We look for the share of Si replaced by Bi at which the lattice parameter a of Si3Sn (R3m) reaches 4.0927 Å, within 0.0060 Å, and answer this with MACE-MPA-0 calculations in MACE. At present the workflow accepts just the settings 0, 4.76, 8.33 and 16.67 %.

Our first run uses 16.67 % and returns 4.1606 Å.
At the outermost setting the first run gives a value that is too high. The remaining candidates all lie on one side, and the next run, with 4.76 %, gives 4.0949 Å.
This lies within the tolerance, and the search closes after two runs.